### The pressure needed for a given volume per atom of Sc2TiBiO6 (R32)

The aim is to find the pressure that brings the volume per atom of Sc2TiBiO6 (R32) to 12.44 Å³, to within 0.03 Å³. Each run is a calculation with PBE in Quantum ESPRESSO. Calculations are available only at 0, 2, 4 and 6 GPa.

A first run at 6 GPa yields 12.26 Å³.

The value found up to this point is too low. Pressure lowers the volume per atom, so the search moves to 4 GPa, where the result is 12.44 Å³. Since the value is now within the tolerance, no further runs are needed. The search took two runs in all.